The question here is which of 13 crystals of space group P-43m has a mean nearest-neighbour distance of 2.5936 Å, within 0.0300 Å. We calculate the mean nearest-neighbour distance for one candidate at a time with LDA in GPAW. The table below gives the mean atomic mass of each candidate, which is known beforehand.

```
candidate  mean atomic mass (u)
Ga4Sb3P                   84.39
Al3GaSb4                  79.71
Al4AsP3                   34.47
VCu3S4                    46.23
ZrHf3O8                   62.89
In4AsP3                   78.39
AlB3N4                    14.43
Ga4SbP3                   61.70
Mg3PbSe4                  74.50
Na2Cd3Te4                 99.29
Ga4AsP3                   55.84
Na2Zn3Te4                 83.61
Mg4TeSe3                  57.72
```

In earlier results for crystals of space group P-43m, the crystals with a larger mean nearest-neighbour distance were mostly the ones with a higher mean atomic mass, so we use the mean atomic mass to guide the search. Starting with Na2Cd3Te4, we get 2.8462 Å. To bring the value down, we choose a crystal with a lower mean atomic mass, namely Al3GaSb4 (79.71 u). The result is 2.6310 Å. Drawing a straight line through the last two points, the target should be near a mean atomic mass of 76.31 u. We take Mg3PbSe4 (74.50 u), the nearest one left, and get 2.6016 Å. This crystal meets the target of 2.5936 Å within the tolerance, and the search ends.